Finding among crystals that contain aluminium a crystal with a given minimum direct gap

The aim is to find, among 9 crystals that contain aluminium, a crystal with a minimum direct gap of 8.85 eV, accepted within 0.20 eV. Each candidate is calculated separately with GLLB-SC, using GPAW. The crystal structures used here were relaxed beforehand with r2SCAN.

The search is guided by the mean atomic mass, which is known for each candidate and listed here.

```
candidate	structure	mean atomic mass (u)
Al2SiO5	Pnnm	20
TaAlSiGeO8	I-4m2	36
Al2SbP	R3m	52
InAlSb2	P3m1	96
AlIn3AsP3	P3m1	67
AlGa2N3	Imm2	35
Al3InN4	Amm2	31
Al2GaBAs4	Cm	54
Al5InN6	P3m1	28
```

Among crystals that contain aluminium, a higher mean atomic mass has mostly gone with a smaller minimum direct gap in earlier results. This trend guides the choice of candidates.

Starting with Al3InN4, the calculated minimum direct gap is 3.41 eV.

The last result falls short of the target, so Al2SiO5 is calculated next, with a lower mean atomic mass of 20 u. It gives 8.89 eV.

This value matches 8.85 eV within the tolerance, so this crystal is the one that was looked for.